## Adjusting the volume per atom of C (R-3m) by biaxial strain in the (0001) plane

Using LDA in SIESTA, we look for the biaxial strain in the (0001) plane at which C (R-3m) reaches a volume per atom of 8.740 Å³, allowing a deviation of 0.040 Å³. Runs exist for -2, -1, 0, +1 and +2 % and for no other settings, so the question has to be answered on this grid.

We start at -1 % and obtain 8.254 Å³.
As stretching a crystal usually gives it more volume, and the present value is too low, the search moves towards 0 %. With this setting we obtain 8.450 Å³.
The direction is right, but the target has not been reached. The next run, at +2 %, yields 8.863 Å³.
A straight line through the last two runs reaches the target at about +1.4 %. The nearest setting available is +1 %, which gives 8.654 Å³.
Since +1 % and +2 % are adjacent settings and the target of 8.740 Å³ lies between their results, the search cannot be refined any further. Neither result is within the tolerance. We report +1 % as the closer one, with 8.654 Å³. Drawing a straight line between the two results, the target would be reached at about +1.4 %.